Searching crystals with the wurtzite structure for a wanted minimum direct gap

Using Quantum ESPRESSO with HSE06, we calculate the minimum direct gap of 10 crystals with the wurtzite structure one at a time until one comes within 0.3 eV of 9.6 eV. The structures used here come from a prior relaxation with PBEsol.

For guidance, the table below gives the known mean atomic mass of every candidate.

<table>
<tr><th>candidate</th><th>mean atomic mass (u)</th></tr>
<tr><td>CdO</td><td>64</td></tr>
<tr><td>BN</td><td>12</td></tr>
<tr><td>LiBr</td><td>43</td></tr>
<tr><td>MgO</td><td>20</td></tr>
<tr><td>SiC</td><td>20</td></tr>
<tr><td>BeO</td><td>13</td></tr>
<tr><td>AlN</td><td>20</td></tr>
<tr><td>ZnS</td><td>49</td></tr>
<tr><td>BP</td><td>21</td></tr>
<tr><td>ZnO</td><td>41</td></tr>
</table>

Among crystals with the wurtzite structure, earlier results indicate that the mean atomic mass and the minimum direct gap tend to move in opposite directions. This is used to guide the choice. First up is SiC, which gives 5.1 eV. Too low, so a lower mean atomic mass is called for. The next choice is BN, at 12 u, and it yields 10.0 eV. From a linear estimate based on the last two results, the target lies at a mean atomic mass of about 13 u. Among those left, BeO is nearest (13 u) and gives 9.5 eV. This crystal fits the target of 9.6 eV, which ends the search.